At which biaxial strain in the (001) plane does the phonon-limited electron mobility at 300 K of ZnS (zinc blende) come to 438 cm²/(V s), to within 1 cm²/(V s)? Calculations with PBEsol in Quantum ESPRESSO 7.5 are used to find out. For the mobility, the bands were fitted to HSE06 in VASP, and the electron–phonon couplings come from a GGA in Quantum ESPRESSO. Runs are limited to 0, +0.8, +1.6 and +2.4 %.

Run 1 at 0 % gives 460 cm²/(V s). Because the first run was made at an end setting and gave a value above the target, the search can continue on one side only. The next run uses +0.8 % and gives 453 cm²/(V s). A linear estimate from the last two points puts the target near +2.51 %. The run at +2.4 %, the closest available setting, gives 438 cm²/(V s). This is within the tolerance, and the search ends.